We look for the strain along [1-100] under uniaxial stress that brings the density of NbWTeSe3 (P3m1) to 7.872 g/cm³, with a tolerance of 0.007 g/cm³. Each run uses r2SCAN+D3(BJ) in VASP 6.6.1. For this task, you pick your runs from -1, 0, +1 and +2 % and from nothing else.

A first calculation at 0 % gives 7.924 g/cm³. So far the result is too high. We know that stretching a crystal usually lowers its density. This tells us which side to search, and the next run uses +1 %, which gives 7.875 g/cm³. The value is within the tolerance, and the search ends after two runs.